# Finding the biaxial strain in the (010) plane at which Si2GeSn3N8 (Pm) has a desired volume per atom

This study addressed the biaxial strain in the (010) plane required for a volume per atom of 14.03 Å³ in Si2GeSn3N8 (Pm), within 0.03 Å³. The volume per atom was calculated with PET-OMat-S+D3(BJ) using UPET. Only the settings -1.5, -0.75, 0, +0.75 and +1.5 % were available for the calculations.

The starting point was 0 %, with a result of 13.70 Å³.

The next step followed from the fact that stretching a crystal usually gives it more volume. Given that the value so far was too low, +1.5 % was evaluated and produced 14.04 Å³.

The search concluded at +1.5 %, where the result of 14.04 Å³ met the target, after two runs.